## Search over thickness of a film with (110) faces for the target mean nearest-neighbour distance of GaN (zinc blende)

The goal is the thickness of a film with (110) faces that brings the mean nearest-neighbour distance of GaN (zinc blende) to 1.9117 Å, with a tolerance of 0.0007 Å. The runs use Tersoff in LAMMPS 22 Jul 2025. For this question, the workflow performs runs at 6.4, 8, 9.6 and 11.2 Å and at no intermediate setting.

We start at 9.6 Å and obtain 1.9156 Å.

Too high, and with only one run the right direction is unclear, so we probe 6.4 Å, which returns 1.9052 Å.

The next run goes to 8 Å, inside the interval from 6.4 Å to 9.6 Å that contains the target. It returns 1.9119 Å.

This value falls within the tolerance, and the search concludes.